## Finding the pressure at which MgAlGaO4 (R3m) reaches a target mean nearest-neighbour distance

At what pressure is the mean nearest-neighbour distance of MgAlGaO4 (R3m) 1.9134 Å, to within 0.0010 Å? We find out with r2SCAN calculations in VASP. Runs are possible only at 0, 3, 6 and 9 GPa.

At 0 GPa, the first result is 1.9241 Å. The current result is too high. It is known that pressure usually brings the atoms closer together. This points to 3 GPa, which gives 1.9139 Å. The value falls within the tolerance. No further run is needed.